Suppose we need a formation energy of -0.80 eV/atom, within 0.01 eV/atom, and have 9 crystals that contain scandium to choose from. Using AM05 in VASP, we calculate the formation energy of one candidate after another.

We start from the volume per atom values of the candidates, which come from earlier calculations:

| candidate | volume per atom (Å³) |
|---|---|
| Sc2GaC2 (I4/mmm) | 13.42 |
| Sc3Al3Ga2Ru (P-62m) | 17.28 |
| Sc3Al3Ga2Ni (P-62m) | 16.73 |
| ScPS4 (I-4) | 23.80 |
| ScAuGe (half-Heusler) | 19.82 |
| Sc3Al3Ga2Ir (P-62m) | 17.27 |
| ScPtSb (half-Heusler) | 20.91 |
| Sc3Al3Ga2Pt (P-62m) | 17.34 |
| Sc2BC2 (I4/mmm) | 11.55 |

For crystals that contain scandium, earlier results suggest that the formation energy is mostly lower when the volume per atom is larger. We let this guide the search. Candidate one is Sc3Al3Ga2Ni, and its formation energy is -0.70 eV/atom. This lies above the target. A crystal with a larger volume per atom comes next, namely Sc3Al3Ga2Pt (17.34 Å³), and the result is -0.85 eV/atom. Too low. We pick a crystal with a smaller volume per atom, Sc3Al3Ga2Ir (17.27 Å³), and get -0.79 eV/atom. This crystal meets the target within the tolerance, and the search ends after three runs.